To find a mean nearest-neighbour distance of 1.959 Å, within 0.030 Å, among 13 crystals that contain tantalum, we evaluate the candidates one at a time with PBE in VASP. Each candidate's mean atomic mass is known in advance, as the following table shows.

| candidate | structure | mean atomic mass (u) |
|---|---|---|
| LaTaO4 | I-4m2 | 64 |
| Ta3Au | Pm-3n | 185 |
| Ta4NbC5 | I4/mmm | 88 |
| ScTaRu2Si2 | Pmn2_1 | 81 |
| Zr4HfTa2N7 | C2/m | 72 |
| HfTa | R-3m | 180 |
| Ta3VB4 | Pm | 80 |
| LiTaO3 | C2/c | 47 |
| Na3TaSe4 | I-43m | 71 |
| TaBO4 | I4_1/amd | 43 |
| Hf2Ta3WC6 | Cm | 96 |
| TaNb | P2_1/m | 137 |
| TaZnSb2 | R3m | 122 |

The search draws on a trend among crystals that contain tantalum: in earlier results, those with a higher mean atomic mass mostly show a larger mean nearest-neighbour distance.

We begin with LaTaO4 and obtain 2.052 Å. That is too high, so the next candidate has a lower mean atomic mass: LiTaO3, at 47 u. It gives 1.974 Å. With this result, the search has found the crystal it looks for.